Problem: at which strain along [0001] under uniaxial stress does the density of PbClF (P6_3/mmc) reach 6.623 g/cm³, within 0.004 g/cm³? We answer this with PBE calculations in CP2K. Calculations are available only at the following settings: -1, -0.5, 0, +0.5 and +1 %.

At 0 %, the first result is 6.580 g/cm³. Recall that stretching a crystal usually lowers its density. The value so far being too low, the next run takes -1 %, and the result is 6.623 g/cm³. This is within the tolerance, so the search ends.